Which of 11 crystals that contain cadmium has a band gap of 1.873 eV, within 0.060 eV? The band gap is calculated for one candidate at a time with PBE in GPAW. Each crystal structure had been relaxed with PBEsol beforehand. Each candidate's mean atomic mass is already available, as listed here.

```
candidate      structure  mean atomic mass (u)
Zn2Cd3TeSeS3          P1                 77.07
MgCdSe2            I-42d                 73.66
CaCd3         Cu3Au type                 94.33
BeCd3Se2S2          Cmm2                 71.04
Zn2CdTe3           I-4m2                104.33
BaCd2Sb2           P-3m1                121.13
ZnCdSeS             Pmm2                 72.21
Tl2CdGeTe4         I-42m                138.03
Ca3CdO4           P4/mmm                 37.08
V2ZnCdS7              C2                 45.83
CdGePbTe4            I-4                128.95
```

For crystals that contain cadmium, previous calculations show a trend: as the mean atomic mass rises, the band gap mostly falls. A higher mean atomic mass therefore suggests a smaller band gap.

For V2ZnCdS7, calculated first, the result is 0.435 eV. This is too low, so a crystal with a lower mean atomic mass is next: Ca3CdO4, with 37.08 u. It gives 1.904 eV. After two runs, Ca3CdO4 gives 1.904 eV and meets the target.